## GaIn3SbP3 (Pm): setting the uniaxial stress by varying the strain along [010] under uniaxial stress

The aim is to find the strain along [010] under uniaxial stress that brings the uniaxial stress of GaIn3SbP3 (Pm) to -0.4 GPa, with a tolerance of 0.1 GPa. Runs were done with PBEsol in VASP. It should be kept in mind that calculations are possible at -1, -0.5, +0.5 and +1 % and at no other settings.

A first calculation was made at -1 %, giving -0.8 GPa. The value so far is too low. Since more stretching needs more tensile stress, the next run uses +0.5 %, which gives 0.4 GPa. The linear estimate based on the last two points is about -0.50 %. Since -0.5 % is the nearest setting that can be used, it was run next and yields -0.4 GPa. The result is close enough to the target of -0.4 GPa, and three runs were needed in total.